# Data on TaGaPb2N4 (P4mm): pressure and the resulting mean nearest-neighbour distance

The question is which pressure gives TaGaPb2N4 (P4mm) a mean nearest-neighbour distance of 2.0252 Å, within 0.0020 Å. It is answered by calculations with PBEsol, carried out in Quantum ESPRESSO. Calculations are available only at the following settings: 0, 3, 6 and 9 GPa.

At 0 GPa, the first run yields 2.0541 Å. It is known that pressure usually brings the atoms closer together. With the current value too high, the next run therefore uses 6 GPa and returns 2.0330 Å.

On a straight line through the two latest runs, the target falls at about 8.2 GPa. At 9 GPa, the nearest setting, the value is 2.0239 Å. This value is acceptable, being within the tolerance, and the search concludes with three runs in all.